Adjustment of biaxial strain in the (0001) plane to obtain a prescribed band gap for Li2BrCl (P3m1)

The biaxial strain in the (0001) plane at which the band gap of Li2BrCl (P3m1) equals 5.24 eV within 0.01 eV is sought. Calculations are carried out with PBE in Elk. These calculations were performed on structures that had already been relaxed at the PBEsol level. Runs are possible at the following settings only: -1, 0, +1 and +2 %.

At −1 %, a value of 5.18 eV is obtained in the first run. Because the first run was placed at the end of the available range and its value was too low, the search is restricted to the settings on one side. The next run uses 0 %, and 5.21 eV is obtained. The last two runs are joined by a straight line, which meets the target at roughly +1.0 %. A run at +1 %, the nearest available setting, yields 5.24 eV. The target is thereby met within the tolerance, so no further runs are made.